The question addressed here is at which biaxial strain in the (10-10) plane the volume per atom of Ti (P6/mmm) comes to 18.408 Å³ within 0.030 Å³. Calculations with GFN1-xTB in tblite provide the answer. Calculations are available only at the settings 0, +1, +2 and +3 %.

Starting at 0 %, the calculation returns 18.184 Å³. It is known that stretching a crystal usually gives it more volume. As the result so far is too low, the search moves to +2 %, where the value is 18.607 Å³. A straight line through the last two runs reaches the target at about +1.1 %. The nearest available setting is +1 %, which gives 18.392 Å³. This is within the tolerance, and the search ends after three runs.